Screening crystals that contain oxygen by density

Using SevenNet-l3i5 in SevenNet 0.13.0, we searched among 13 crystals that contain oxygen for one whose density is 7.1 g/cm³, allowing a deviation of 0.2 g/cm³, and calculated the candidates one by one. The mean atomic mass of every candidate is already known and is listed in the table below.

| candidate | mean atomic mass (u) |
|---|---|
| Mg2SnO4 (Pbam) | 33.05 |
| Ca3As2O8 (R-3m) | 30.62 |
| KLaTi2O6 (Fm-3m) | 36.97 |
| MgZnGa4O8 (F-43m) | 35.47 |
| Li2NbVO6 (R-3) | 25.37 |
| RbZnCO3F (P-6m2) | 32.84 |
| ReW3O12 (P4/mmm) | 58.11 |
| ZrSn2Pb3O9 (P4/mmm) | 72.95 |
| HfSn3O8 (Amm2) | 55.22 |
| Ba3CaNb2O9 (P6_3/mmc) | 52.12 |
| BaZrNbPbO6 (Pmm2) | 62.47 |
| Sc2CO (R-3m) | 29.48 |
| GdInO3 (C2/m) | 64.01 |

The selection was guided by the trend seen earlier for crystals that contain oxygen, in which a higher mean atomic mass mostly comes with a higher density.

For KLaTi2O6, the first candidate, the density turned out to be 5.0 g/cm³.

Since the value lay below the target, the next candidate was ReW3O12, which has a higher mean atomic mass of 58.11 u, and its calculation returned 6.8 g/cm³.

From a linear estimate based on the last two results we expected the target near a mean atomic mass of 61.63 u, so we took BaZrNbPbO6, the closest remaining candidate at 62.47 u, and obtained 7.0 g/cm³.

This is the crystal that was sought, so the search ended here after three runs.